The question is at which thickness of a film with (010) faces the surface energy of NbW (Cmmm) reaches 2.657 J/m², to within 0.005 J/m². Calculations with VASP 6.6.1 at the PBE level are used to answer it. Calculations are, however, available only at 6.8, 11.4, 15.9 and 20.5 Å, so the answer must be drawn from these settings alone.

The first run, at 11.4 Å, gives 2.671 J/m². This is too high, and a single run does not show in which direction to proceed, so a second run is made at 6.8 Å. It gives 2.762 J/m². The direction was wrong. A run at 20.5 Å, on the opposite side, gives 2.654 J/m². The result lies within the tolerance, so no further runs are needed.